Target: volume per atom of Al4AsP3 (Amm2) equal to 20.37 Å³ ± 0.02 Å³, varying the strain along [010] under uniaxial stress. Method: PET-OMAD-S+D3(BJ), run in UPET 0.3.1. Calculations are available only at the following settings: -1.2, 0, +1.2 and +2.4 %.

A first calculation at 0 % returns 20.50 Å³.

The current result is too high, and stretching a crystal usually gives it more volume. The search therefore moves to -1.2 %. Result: 20.38 Å³.

With this result the target of 20.37 Å³ is reached within the tolerance, and the search stops.